For LaSe (rock salt), we seek the share of Se replaced by P that yields a longitudinal speed of sound of 4.31 km/s to within 0.04 km/s, by means of PBEsol calculations in Quantum ESPRESSO. Runs are available exclusively at 0, 25, 50, 75 and 100 %, and no intermediate settings were examined.

The search begins at 100 %, where the value is 5.13 km/s. With the extreme setting yielding an excessive value in the first run, the remaining candidates all lie on a single side. The subsequent calculation at 75 % returns 5.03 km/s. Moving further in the same direction, to 50 %, is required, as the last step did not go far enough. The result is 4.82 km/s.

The direction of the last step was correct but its size too small. Continuing to 25 % gives 4.62 km/s. The last step went the right way but stopped short of the target, so 0 % is tried next, returning 4.34 km/s. The target is reproduced within the tolerance, and the search terminates at this point.